**Determination of the biaxial strain in the (0001) plane at which ScMn2BiO6 (R3) attains a specified volume per atom**

For ScMn2BiO6 (R3), runs with LDA+U in VASP were used to locate the biaxial strain in the (0001) plane that gives a volume per atom of 11.112 Å³ ± 0.010 Å³. Results exist for the settings -2.4, -1.6, -0.8 and 0 % only. Intermediate settings were not computed.

The search begins at 0 %, where the result is 11.252 Å³. As stretching a crystal usually gives it more volume, and the value obtained so far was too high, the search continued with −0.8 %. The result was 11.181 Å³. A linear estimate from the last two results places the target near −1.58 %. The closest setting, −1.6 %, gives 11.108 Å³. The search therefore ends, having required three runs in total.